Question: which of the 11 crystals of space group I4/m has a density of 4.84 g/cm³, within 0.10 g/cm³? The density is calculated with r2SCAN in GPAW 26.7.0, one candidate at a time. Each candidate, with its mean atomic mass, which is already known:

```
candidate,mean atomic mass (u)
Zr5CN4,52
Sr2HfPbO6,66
Ba2CaWO6,59
Zr5Te4,107
Sr2HfTiO6,50
Ca2TiRuO6,33
CoNi4Si10,38
Mg4ZnO5,24
Ti5S4,41
Ga2Te5,111
ZnCd4O5,60
```

The choice is guided by earlier results for crystals of space group I4/m, in which those with a higher mean atomic mass mostly also have a higher density.

1. For ZnCd4O5, the first candidate, the density is 7.97 g/cm³.
2. Too high. Next candidate, lower in mean atomic mass: Mg4ZnO5 (24 u), with 4.28 g/cm³.
3. Estimate (straight line, last two results): mean atomic mass of 29 u. Remaining candidate closest to it: Ca2TiRuO6, 33 u. Result: 4.78 g/cm³.

The result matches the target 4.84 g/cm³, so this is the crystal looked for. The search stops after three runs.